The question was at which strain along [100] under uniaxial stress the volume per atom of Mg2ZnO3 (I4/mmm) would reach 9.405 Å³, within 0.008 Å³, and we answered it with PBEsol calculations in VASP. Only the settings -1.6, -0.8, 0, +0.8 and +1.6 % are admissible for the calculations.

We opened with a run at 0 %. It returned 9.482 Å³. At this point the value was too high. We knew that stretching a crystal usually gives it more volume, so we moved to −1.6 %, which gave 9.400 Å³. That fell inside the tolerance, and we were done after two runs.